This section determines the strain along [001] under uniaxial stress for which ZrHfSi2O8 (I-4) has a density of 6.459 g/cm³, with a tolerance of 0.007 g/cm³. The calculations were done with Quantum ESPRESSO 7.5 at the PBEsol level. Permitted settings for the runs: -2, -1, 0, +1 and +2 %.

The first run, at +1 %, gives 6.430 g/cm³.
The last value is too low. Because stretching a crystal usually lowers its density, the search moves to -1 %. The result there is 6.496 g/cm³.
A straight line through the last two runs reaches the target at about +0.1 %. The nearest available setting is 0 %, which gives 6.463 g/cm³.
This is within the tolerance, and the search ends.